Using PBEsol in VASP, runs on SiC (zinc blende) are made at several values of strain along [110] under uniaxial stress until the volume per atom comes to 10.49 Å³, within 0.01 Å³. Only the settings 0, +1, +2 and +3 % were available for the calculations.

At 0 %, the result was 10.35 Å³. Given that stretching a crystal usually gives it more volume, a value that is too low indicates on which side the next setting should lie. Accordingly, +2 % was chosen and gave 10.49 Å³. The result agrees with the target of 10.49 Å³ within the tolerance, so no further runs are needed. The search took two runs.